The question for HgSe (zinc blende) is this: at which share of Se replaced by S does its bulk modulus come to 60.2 GPa, within 0.5 GPa? Calculations with LDA in GPAW will tell us. The only settings at which we can run the calculation are 0, 25, 50, 75 and 100 %.

At 75 %, the first calculation gives a value of 64.5 GPa. That lies above the target. With only one run we do not yet know which way to move, so we add a run at 100 %, which yields 67.0 GPa.

By a linear estimate from the last two runs, the target should lie at about 32 %. The run at 25 %, the nearest setting available, gives 59.9 GPa. This meets the target of 60.2 GPa within the tolerance, which brings the search to an end.